We determine the pressure at which the mean nearest-neighbour distance of TaVS5 (I4mm) reaches 2.19 Å within 0.01 Å, using PBEsol calculations in GPAW. We considered exclusively the values 0, 2, 4 and 8 GPa.

The first run, at 0 GPa, gives 2.21 Å.

At this stage the result is too high. It is known that pressure usually brings the atoms closer together. The search therefore moves to 2 GPa, which yields 2.19 Å. Agreement with the target of 2.19 Å is within the tolerance, which concludes the search after two runs.